### Finding a target elastic constant C44 among elemental crystals

The task: among 12 elemental crystals, find one with an elastic constant C44 of 105 GPa, within 7 GPa. Each candidate is calculated in turn with AM05 in Quantum ESPRESSO 7.5.

Each candidate has a known mean nearest-neighbour distance. These values come from earlier calculations and are listed below.

```
candidate  structure  mean nearest-neighbour distance (Å)
Rh               fcc                                2.671
Ag               bcc                                2.792
Ni               fcc                                2.442
Cu               fcc                                2.512
Ir               fcc                                2.703
Mn               fcc                                2.442
Te            P3_121                                2.918
Mo               bcc                                2.708
Hf               fcc                                3.126
Al               fcc                                2.833
Cu               bcc                                2.446
Pd               fcc                                2.741
```

For elemental crystals, earlier results help. When the mean nearest-neighbour distance is larger, the elastic constant C44 is mostly lower. The choice follows this trend.

Candidate one is Te. Its calculated elastic constant C44 is 45 GPa.

This falls short. A smaller mean nearest-neighbour distance should help, so Pd is tried. Its mean nearest-neighbour distance is 2.741 Å, its result 82 GPa.

By a straight line through the last two points, the target needs a mean nearest-neighbour distance near 2.631 Å. Rh is closest, at 2.671 Å, and gives 219 GPa.

The linear estimate is a mean nearest-neighbour distance of about 2.729 Å. Nearest among the rest is Mo, with 2.708 Å. Its result is 110 GPa.

Close enough. This is the crystal with a result near 105 GPa, and no more candidates are needed.